Runs with PBE in VASP are used to find the biaxial strain in the (001) plane at which Rh (fcc) reaches a c-axis product of resistivity and mean free path of 3.28 ×10⁻¹⁶ Ω m². A deviation of up to 0.01 ×10⁻¹⁶ Ω m² is accepted. The settings available for runs are -1.5, -0.75, +0.75 and +1.5 %, and no others.

We start at -1.5 %. The result is 3.14 ×10⁻¹⁶ Ω m².

The first run sat at the edge of the available settings. Its value came out too low. All remaining candidates lie on one side, and -0.75 % is next. It yields 3.19 ×10⁻¹⁶ Ω m².

The last two runs, joined by a straight line, hit the target near +0.60 %. The closest available setting is +0.75 %, which gives 3.28 ×10⁻¹⁶ Ω m².

This result meets the target. The search stops after three runs.